## Notes on biaxial strain in the (001) plane and the target band gap of HfTiO4 (Pc)

Target: a band gap of 3.04 eV for HfTiO4 (Pc), within 0.01 eV. To get there, the biaxial strain in the (001) plane is changed and each run is calculated in the unnamed code with PBEsol. We can set up runs at -2.4, -1.6, -0.8 and 0 % and at no other setting.

First run at 0 %: 2.93 eV. First run used the outermost setting, and the value was too low. That leaves settings on one side only. Next: -1.6 %, which gives 3.01 eV. A straight line through the last two runs reaches the target at about -2.20 %. The nearest available setting is -2.4 %, which gives 3.04 eV. Close enough to 3.04 eV. Stopped after three runs.